# Search over share of Ge replaced by Si for a target maximum zone-centre vibration frequency in Ge (diamond)

For Ge (diamond), the goal is a maximum zone-centre vibration frequency of 369.4 cm⁻¹ within 7.0 cm⁻¹, and the share of Ge replaced by Si that gives it is sought through MACE-MPA-0 calculations in MACE. Runs are possible at 0, 12.5, 62.5, 75 and 100 % only, so the answer has to be one of these settings.

With the setting at 0 %, the first result is 273.9 cm⁻¹.
A value below the target came from the very first run, which used an extreme setting. Only the settings on the opposite side are left, and 62.5 % is tried next, giving 373.7 cm⁻¹.
That result lies close enough to 369.4 cm⁻¹, so no further run is needed.
By interpolating between the runs, the setting that gives exactly 369.4 cm⁻¹ comes to about 59.8 %.